I looked for the biaxial strain in the (0001) plane that brings the band gap of AlInAsP (P3m1) to 2.657 eV, within 0.006 eV, using PBE0@PBE in GPAW 26.7.0. Structural relaxation was done separately, with PBEsol, before any of these values were calculated. We can only run at -1, -0.5, 0, +0.5 and +1 %, which means the closest match among those is the best we can report.

I started at 0 % and got 2.616 eV. That falls short of the target. To find the direction, the second run is at -0.5 %, giving 2.639 eV. A straight-line fit to the last two runs points to about -0.89 %. The nearest setting is -1 %, with a result of 2.654 eV. This one is inside the tolerance, which ends the search.